**Sr2TiO4 (I4/mmm): solving for the biaxial strain in the (001) plane that yields a given volume per atom**

This search looks for the biaxial strain in the (001) plane that brings the volume per atom of Sr2TiO4 (I4/mmm) to 14.00 Å³ within 0.01 Å³, using LAMMPS with rigid-ion Morse. Calculations are possible at 0, +0.5, +1 and +1.5 %, and at no other settings.

The first run, at 0 %, gives 13.84 Å³. Running +0.5 % next gives 13.92 Å³. This setting was chosen because the value was too low and stretching a crystal usually gives it more volume. Going by a straight line through the two latest results, the target should be at roughly +1.00 %. So we take +1 %, the nearest available, and obtain 14.00 Å³. The result falls within the tolerance, which completes the search.